Which of 12 crystals of space group Cm has a formation energy of -0.717 eV/atom, within 0.030 eV/atom? We calculate the formation energy for one candidate at a time with r2SCAN in GPAW 26.7.0.

Known values of the mean nearest-neighbour distance from earlier calculations are given for all candidates in the table below.

```
candidate    mean nearest-neighbour distance (Å)
Ge2Bi2Te4S                                  2.73
In3Cu5O4                                    1.93
Zn3HgSe2S2                                  2.41
GeSnSb2Te5                                  2.87
TaNbBi2                                     2.87
CaMg2CdS4                                   2.49
Ga4SbAs3                                    2.48
Ga8As7P                                     2.44
Ge2Sb2Te3S2                                 2.60
TaNbMo2As8                                  2.58
Tl3AsSe2S                                   2.64
Cd2TeS                                      2.62
```

For crystals of space group Cm, earlier results link a larger mean nearest-neighbour distance to a higher formation energy in most cases. The choice of candidates follows this rule.

1. The search begins with Cd2TeS, which gives -0.650 eV/atom.
2. This is too high, so the next candidate has a smaller mean nearest-neighbour distance: TaNbMo2As8, with 2.58 Å. It gives -0.428 eV/atom.
3. The rule of thumb fails for TaNbMo2As8, whose result moved away from the target. Since the mean nearest-neighbour distance is not the only factor, we keep searching. We need a lower value and therefore a smaller mean nearest-neighbour distance. The next candidate, Ga8As7P (2.44 Å), yields -0.462 eV/atom.
4. The result exceeds the target. We pick a crystal with a smaller mean nearest-neighbour distance, Zn3HgSe2S2 at 2.41 Å, and obtain -0.723 eV/atom.

With this result the target of -0.717 eV/atom is met, and the search among the crystals is complete.